# Which biaxial strain in the (001) plane gives TiCu (P4/nmm) the wanted Fermi velocity?

The aim is a Fermi velocity of 4.10 ×10⁵ m/s for TiCu (P4/nmm), within 0.02 ×10⁵ m/s, by changing the biaxial strain in the (001) plane. Each setting was calculated with WC, using FLEUR MaX-R8.1. The structures were not relaxed with the same method. That step had been done with LDA beforehand. One thing to be aware of is that the setting cannot be varied freely. Runs are possible at -4.5, -3, -1.5 and 0 % and at no other values.

Starting at 0 %, the value is 3.94 ×10⁵ m/s.
Starting at an extreme setting has a useful consequence here: the value was too low, so every remaining candidate lies on the same side. The next run used -3 % and returned 4.29 ×10⁵ m/s.
A straight line through the last two runs reaches the target at about -1.4 %. The nearest setting available is -1.5 %, which gives 4.11 ×10⁵ m/s.
Since this is within the tolerance, the search is finished, with three runs in total.